## Searching crystals of three elements for a target shear modulus

Among 10 crystals of three elements, we search for a shear modulus of 31.8 GPa, with a tolerance of 3.0 GPa. The shear modulus is calculated for one candidate after another, with MACE-MPA-0+D3(BJ) in MACE.

The following table gives the volume per atom of every candidate, taken from earlier calculations.

| candidate | structure | volume per atom (Å³) |
|---|---|---|
| Mg2PbI6 | R3m | 36.058 |
| MgSn3O4 | Pmm2 | 17.730 |
| Sn2SeS3 | P3m1 | 23.329 |
| ZrIN | Pmmn | 23.759 |
| HfSeS | P3m1 | 22.739 |
| HfGeO4 | Pc | 10.519 |
| Bi4Te3Se3 | Pm | 30.640 |
| Si3Pb3N8 | P-6 | 13.751 |
| Zr2Se3S | Cm | 23.957 |
| Al2GeO5 | Pnma | 11.156 |

Among crystals of three elements, a larger volume per atom mostly goes with a lower shear modulus. This is known from earlier results. It guided my choice. First we calculate Bi4Te3Se3. It gives 12.9 GPa. The value is too low, so the next crystal needs a smaller volume per atom. We try Zr2Se3S (23.957 Å³) and get 24.4 GPa. Fitting a straight line to the last two results, we expect the target at a volume per atom of about 19.657 Å³. The best match left is MgSn3O4, with 17.730 Å³. This gives 14.9 GPa. With MgSn3O4, we got further from the target. This does not fit the rule of thumb. The volume per atom is only part of the story. The search continues. Since the result is too low, we look for a smaller volume per atom. Si3Pb3N8 has 13.751 Å³. Its result is 32.0 GPa. This result is within the tolerance, so the search is over. This is the crystal we wanted.